# Matching a target mean nearest-neighbour distance in SiPbP2 (R3m) by varying the biaxial strain in the (0001) plane

For SiPbP2 (R3m), a mean nearest-neighbour distance of 2.353 Å is wanted, within 0.001 Å. The biaxial strain in the (0001) plane that gives it is found from PET-MAD-S 1.6+D3(BJ) calculations in UPET. Available settings: -1.6, -0.8, 0, +0.8 and +1.6 %. No other settings can be run.

At -1.6 %, a first value of 2.339 Å is obtained.
The present value is too low. The side to search is set by a known relation: stretching a crystal usually moves its atoms apart. Accordingly -0.8 % is used. It yields 2.343 Å.
The direction was right, but the step was too short. The next run is made at +0.8 %. The result is 2.353 Å.
The result is close enough to 2.353 Å, and the search is complete.